Out of 13 crystals that contain nitrogen, I looked for one with a Young's modulus of 62.93 GPa, within 10.00 GPa. Each candidate was calculated in turn using MACE-MPA-0+D3(BJ) in MACE. Values of the volume per atom from earlier calculations are available for all the candidates and are listed in the table.

\begin{tabular}{lrr}
\hline
candidate & structure & volume per atom (Å³) \\
\hline
Ge2N2O & Cmc2\_1 & 13.8 \\
SiGe3N4O2 & P1 & 13.4 \\
Ga2In8As8PN & C2 & 25.6 \\
ZrNCl & Pmmn & 20.2 \\
GaB3PN3 & Pmm2 & 12.0 \\
Sc4GaN5 & R-3m & 10.8 \\
AlIn2Si3C3N3 & P31m & 11.7 \\
SiGe5N8 & I-4 & 11.2 \\
GaAlN2 & Pmn2\_1 & 10.9 \\
Sc3InN4 & Cmmm & 11.5 \\
Al5Ga3In2N10 & Pm & 9.5 \\
B2PN & P-6m2 & 11.6 \\
YGaInN3 & Cm & 14.8 \\
\hline
\end{tabular}

Earlier results for crystals that contain nitrogen show that those with a larger volume per atom mostly have a lower Young's modulus, and this was used to guide the choice of candidates. The search started with Ge2N2O, giving a Young's modulus of 129.11 GPa. As this is too high, a crystal with a larger volume per atom was needed, and YGaInN3, at 14.8 Å³, gives 111.62 GPa. The value is above the target, so the next candidate has a larger volume per atom. This is ZrNCl (20.2 Å³), which gives 60.16 GPa. The result is within the tolerance of the target, which means this is the crystal being looked for. The search took three runs.